This search looked among 10 crystals of space group P-43m for one with a bulk modulus of 123.6 GPa, within 4.0 GPa, calculating one candidate after another with MACE-MPA-0+D3(BJ) in MACE 0.3.16. The candidates, with their formation energy from earlier calculations, were as follows.

```
candidate    formation energy (eV/atom)
NaCaIn3P4                       -0.2870
Ti4Ni4SiGe3                     -0.6794
Ti4Co4Sb3As                     -0.7185
Zn3CdO4                         -1.4461
Zn3CdSe4                        -0.6509
Al4As3P                         -0.4611
In4PN3                           0.0077
Zn3CdS4                         -0.8096
In4Sb3P                         -0.0580
Zn3CdTe4                        -0.3667
```

For crystals of space group P-43m, a higher formation energy had mostly gone with a lower bulk modulus in earlier results, and this was used to decide which candidate to try.

The first candidate was Zn3CdSe4, with a bulk modulus of 58.8 GPa.

The result was too low. Next came Zn3CdO4, with a lower formation energy of -1.4461 eV/atom, which gave 122.6 GPa.

Its result matched 123.6 GPa within the tolerance, which made it the crystal looked for.